**Screening crystals that contain molybdenum for a target density of states near the Fermi level**

To find which of 16 crystals that contain molybdenum came to a density of states near the Fermi level of 0.319 states/eV per atom, within 0.030 states/eV per atom, candidates were calculated singly in the unnamed code with r2SCAN+rVV10. The volume per atom of each candidate, known from earlier calculations, was as follows.

```
candidate   structure  volume per atom (Å³)
AlRu2Mo       Heusler                13.949
Ti3Rh2Mo       P4/mmm                14.907
MoSnS4           P2/m                20.905
WMoN2            P3m1                11.620
PtMoS4           C2/m                18.794
MoGeO2           R-3m                11.630
TiMoTe4         P-6m2                26.723
Nb2Fe3Mo         R-3m                13.516
Nb2V3Mo          R-3m                15.484
ZrMoTe4         P-6m2                28.250
Nb2Co3Mo         R-3m                13.459
MoSe3            Cmcm                24.214
PtMoTe4         P-6m2                25.910
NbMoSeS3           Pm                19.298
TaMoSe4            Cm                21.260
HfMoTe2Se2       P3m1                25.290
```

The choice of candidates followed earlier results for crystals that contain molybdenum, in which a larger volume per atom mostly came with a lower density of states near the Fermi level. Nb2Co3Mo was calculated first. Its density of states near the Fermi level was 0.994 states/eV per atom. A candidate with a larger volume per atom was needed because the result was too high. TiMoTe4, with 26.723 Å³, gave 0.233 states/eV per atom. The straight line through the last two points reached the target at a volume per atom near 25.224 Å³. The next candidate was therefore HfMoTe2Se2, whose volume per atom is 25.290 Å³. It gave 0.300 states/eV per atom. This crystal matched the target of 0.319 states/eV per atom, and the search was ended after three runs.